Among 12 crystals of three elements, we look for a density of 5.850 g/cm³ within 0.200 g/cm³. Candidates are run one after another, with PBE in GPAW 26.7.0. For all candidates, the mean atomic mass is known in advance:

| candidate | mean atomic mass (u) |
|---|---|
| Zr2HfC3 (P-3m1) | 66 |
| GeSn3C2 (Pm) | 75 |
| Al3InAs4 (P-4m2) | 62 |
| Mn2BiBr (P-6m2) | 100 |
| TiSi5N8 (R-3m) | 21 |
| NaHgH3 (cubic perovskite) | 45 |
| Cr3Fe3Bi2 (P-6m2) | 93 |
| HfSiC2 (R3m) | 58 |
| MgZnO2 (P3m1) | 30 |
| AlGa2As3 (P3m1) | 65 |
| Si5Ge5Sn2 (P3m1) | 62 |
| Mn3CoTe4 (P-3m1) | 92 |

Earlier results show a trend for crystals of three elements. A higher mean atomic mass usually comes with a higher density. We choose candidates with this in mind.

For HfSiC2, the first candidate, the density is 7.156 g/cm³. Too high. Next is NaHgH3, whose mean atomic mass is lower, at 45 u. The result is 5.888 g/cm³. That matches 5.850 g/cm³. The search ends after two runs.